Using VASP with PBEsol, we look for the share of Li replaced by Na at which the electronic permittivity of Li2O (antifluorite) comes to 3.147, to within 0.010. Sampling is restricted to 0, 37.5, 62.5, 75 and 100 %, with nothing in between.

Starting at 37.5 % yields 3.035.

One point cannot show which way raises the value, so a second run is made at 0 %: 2.956.

Following a straight line through the last two runs leads to about 91 %. At 100 %, nearest to that, the result is 3.239.

A straight line through the last two runs reaches the target at about 67 %. The nearest available setting, 62.5 %, gives 3.096.

By a linear estimate, the target lies at about 76 %. Running at the nearest setting, 75 %, yields 3.152.

That meets the target of 3.147: 75 %, with 3.152, after five runs.